Which of 12 crystals that contain antimony has a minimum direct gap of 3.45 eV, within 0.10 eV? We calculate the minimum direct gap for one candidate at a time, with r2SCAN in VASP 6.6.1. Relaxation of the structures was done earlier, with PBEsol.

The mean atomic mass is available for all candidates:

```
candidate   structure  mean atomic mass (u)
AlBSbAs           R3m                 58.62
CdSb             Pbca                117.09
Ga3SbAs2         Imm2                 80.13
Ir2SbAsS2        P2_1                107.54
BaCaSb4O12      P-31m                 47.58
GaPb2SbO6      P4/mmm                 70.19
AlGaSbP           R3m                 62.36
SrTaSbO6        F-43m                 54.04
AlPb2SbO6      P4/mmm                 65.91
AlGaInSb3        Imm2                 96.13
Cs2LiSbBr6     P4/mmm                 87.39
Ga7SbAs6        I-4m2                 75.67
```

In earlier results for crystals that contain antimony, the minimum direct gap is mostly smaller where the mean atomic mass is higher. This is used to pick candidates.

AlGaInSb3 comes first and gives 0.64 eV. The value falls short, so we choose a lower mean atomic mass. BaCaSb4O12, with 47.58 u, gives 3.65 eV. Linear estimate from the last two results: mean atomic mass about 50.81 u. Nearest remaining: SrTaSbO6, with 54.04 u, giving 3.51 eV. That matches the target of 3.45 eV, so this crystal is the one sought. The search ends after three runs.